**Finding the share of Sn replaced by Ge at which SiSn (zinc blende) reaches a target lattice parameter a**

The question addressed here is which share of Sn replaced by Ge brings the lattice parameter a of SiSn (zinc blende) to 5.66 Å, to within 0.02 Å, and it is answered by a series of r2SCAN calculations with VASP 6.6.1. The setup permits computations at 0, 25, 50, 75 and 100 %, and no further settings are included in the series.

The first run, at 50 %, gives 5.78 Å. This value is too high, and since a single run does not show which way to go, a second run is made at 25 %. It gives 5.90 Å. A linear estimate based on the two latest runs puts the target near 75 %. Running at 75 %, the nearest available setting, we obtain 5.66 Å. That is close enough to the target, so the search stops at this point, having taken three runs.